Among 11 crystals of space group P2/m, one with a shear modulus of 46.0 GPa within 3.0 GPa is sought. Candidates are calculated one after another using SevenNet-l3i5 in SevenNet. Values of volume per atom for the candidates, obtained in earlier calculations, are collected in the table below.

| candidate | volume per atom (Å³) |
|---|---|
| Sr4ZrHfO8 | 15.3 |
| Na3Co3GeO8 | 10.5 |
| CsLuSeS | 30.1 |
| NiMo | 13.3 |
| Ni2CuPdSn4 | 18.7 |
| MnCoSb4 | 21.7 |
| MnCoNi2 | 11.1 |
| MnFeB8 | 7.3 |
| Ni2PtSi4Ge | 14.6 |
| AlGaCu2O4 | 10.8 |
| HfV2MoN4 | 10.0 |

In earlier work on crystals of space group P2/m, crystals with a larger volume per atom were mostly found to have a lower shear modulus. The search uses this tendency to select candidates. The first candidate is AlGaCu2O4, with a shear modulus of 62.2 GPa. The value lies above the target. The search therefore moves to Ni2PtSi4Ge, with a larger volume per atom of 14.6 Å³, and obtains 41.2 GPa. A straight line through the last two results places the target at a volume per atom of about 13.7 Å³. Of the remaining candidates, NiMo comes closest (13.3 Å³) and gives 45.3 GPa. With its result inside the tolerance, this crystal is the one sought, and no further candidates are examined.